### Choice of pressure for a required mean nearest-neighbour distance in GaB2PN2 (P3m1)

The mean nearest-neighbour distance of GaB2PN2 (P3m1) depends on the pressure. Target: 1.634 Å, tolerance 0.002 Å. Each run is a PET-OMat-S calculation in UPET. The calculations cover 0, 5, 10 and 15 GPa. No other settings are available.

Run 1 at 10 GPa gives 1.639 Å.

Current result: too high. From physics, pressure usually brings the atoms closer together. So the search moves to 15 GPa. Result: 1.631 Å. No available setting hits the target. 1.634 Å lies between the results of the adjacent settings 10 GPa and 15 GPa, and both are outside the tolerance. The nearer one is 15 GPa, at 1.631 Å. A linear estimate places the target at about 13.1 GPa.